# Adjustment of strain along [010] under uniaxial stress to set the uniaxial stress of Mo4Se7S (Cm)

At which strain along [010] under uniaxial stress does the uniaxial stress of Mo4Se7S (Cm) come to 1.4 GPa, within 0.3 GPa? Runs with PBE+D3(BJ) in VASP were made to find out. Only the settings -1.6, -0.8, +0.8 and +1.6 % were available for the runs.

A first run at −1.6 % gave −3.1 GPa.

So far the value had been too low. It is known that more stretching needs more tensile stress. On that basis +0.8 % was chosen next, and it gave 1.4 GPa.

The result fell within the tolerance, and no further runs were needed.